# Ge (P4_32_12): locating a target ionisation energy as a function of thickness of a hydrogen-capped film with (001) faces

For Ge (P4_32_12), the thickness of a hydrogen-capped film with (001) faces yielding an ionisation energy of 5.13 eV to within 0.01 eV is sought. PBE calculations with VASP are used for this purpose. No settings other than 5.4, 7.2, 9 and 10.7 Å were available for the calculations.

At 5.4 Å, a value of 5.21 eV is obtained. The value from the first run at an extreme setting was found to be too high, which left settings on one side only. 7.2 Å was taken next and gave 5.18 eV. The previous step brought the value closer to the target without reaching it. Continuing to 10.7 Å gives 5.08 eV. Since the target lies between the results at 7.2 Å and 10.7 Å, a run at 9 Å is performed next, yielding 5.13 eV. The target of 5.13 eV is thus met within the tolerance, and no further runs were required.